Which of 11 crystals of space group Pm has a transverse speed of sound of 8.60 km/s, to within 0.09 km/s? To answer this, the transverse speed of sound is calculated candidate by candidate with PET-OMat-S, using UPET. The table below gives, for each candidate, the volume per atom obtained in earlier calculations.

| candidate | volume per atom (Å³) |
|---|---|
| CeYZn2Cu2P4 | 18.2 |
| TiNiIr2Si4 | 14.1 |
| Ni3RuSi4 | 12.5 |
| B4PN3 | 7.3 |
| Ge3PbTe2SeS | 27.5 |
| ZrTi3Si2Ge2 | 16.3 |
| La2ScTiO6 | 15.9 |
| Ca2ZnGe3H2 | 17.8 |
| Al2Ga4Sb3P3 | 25.3 |
| Mg2CdCoO4 | 13.4 |
| Sc3Al3In2N8 | 13.3 |

Earlier results for crystals of space group Pm show that those with a larger volume per atom mostly have a lower transverse speed of sound, and this guides the choice of the next candidate.

The calculation for Ca2ZnGe3H2, the first candidate, yields 2.48 km/s. Because the last result is too low, we move to B4PN3, whose volume per atom of 7.3 Å³ is smaller. The calculation yields 8.55 km/s. Since the value falls inside the tolerance, the search ends here with this crystal as the one sought.